I looked for the biaxial strain in the (001) plane at which the density of TaNbAs2 (Imm2) hits 10.159 g/cm³ (tolerance 0.020 g/cm³), using PBEsol in GPAW. Runs are only available at -2.4, -1.2, 0, +1.2 and +2.4 %.

Starting at −2.4 %: 10.501 g/cm³. Stretching a crystal usually lowers its density. With the current value too high, that points to −1.2 %, and the run there gives 10.390 g/cm³.

The last two runs, joined by a straight line, put the target near +1.3 %. The closest available, +1.2 %, gives 10.149 g/cm³. That is close enough, so the search stops after three runs.

The table lists every run from above in the order it was made.

\begin{tabular}{lr}
\hline
strain (\%) & density (g/cm³) \\
\hline
-2.4 & 10.501 \\
-1.2 & 10.390 \\
1.2 & 10.149 \\
\hline
\end{tabular}